Which of these 9 crystals that contain chlorine has a minimum direct gap of 4.444 eV, within 0.200 eV? We find out by calculating one candidate after another with vdW-DF-cx in SIESTA. All structures were first relaxed with PBEsol. The calculations here then started from them.

For each candidate we already have the mean atomic mass:

\begin{tabular}{lr}
\hline
candidate & mean atomic mass (u) \\
\hline
Ag5BrCl4 (C2/m) & 76 \\
RbCl (rock salt) & 60 \\
CsRbSn2Cl6 (P4/mmm) & 67 \\
Cs2Sn2Br3Cl3 (P4mm) & 85 \\
Cs2Ge2Br3Cl3 (P4mm) & 76 \\
ZnCl2 (Pna2\_1) & 45 \\
Cs2Pb2Br3Cl3 (P4mm) & 103 \\
Cs2SnCl6 (Fm-3m) & 66 \\
CsNaGeCl6 (F-43m) & 49 \\
\hline
\end{tabular}

For crystals that contain chlorine, earlier results point one way: a higher mean atomic mass mostly comes with a smaller minimum direct gap. The choice of candidate follows this.

1. CsRbSn2Cl6 first. Its minimum direct gap is 0.641 eV.
2. The value falls short. A lower mean atomic mass should help, so ZnCl2, at 45 u. It gives 4.481 eV.

So this is the crystal we were looking for.